We want to find the biaxial strain in the (001) plane at which the in-plane stress of Zr3HfO8 (P-4m2) reaches 7.346 GPa, within 2.000 GPa. To answer this, we run PBEsol calculations in VASP. Calculations can be run only at the settings -3, -1.5, +1.5 and +3 %.

A first run at -1.5 % gives a value of -9.138 GPa. We know that more stretching needs more tensile stress. With the current value too low, this points to +3 % as the next setting, and the run there gives 15.745 GPa.

Fitting a straight line to the last two points, we expect the target at roughly +1.5 %. The closest available choice, +1.5 %, yields 8.283 GPa. So +1.5 % is the answer, with a value of 8.283 GPa. We needed three runs to reach it.

For reference, here are all of these runs again, in the order in which they were made.

| strain (%) | in-plane stress (GPa) |
|---|---|
| -1.5 | -9.138 |
| 3 | 15.745 |
| 1.5 | 8.283 |